For Si2Ge9Sn (P3m1), the mean nearest-neighbour distance is to be brought to 2.441 Å, within 0.002 Å, by varying the biaxial strain in the (0001) plane. Calculations with PBEsol in GPAW supply the values. No setting other than -2.4, -1.2, 0, +1.2 and +2.4 % is available for a run.

The search begins at -2.4 %, which gives 2.428 Å. The value so far is too low. Since stretching a crystal usually moves its atoms apart, the next setting is -1.2 %. It gives 2.440 Å. The search ends here, after two runs. The result is within the tolerance.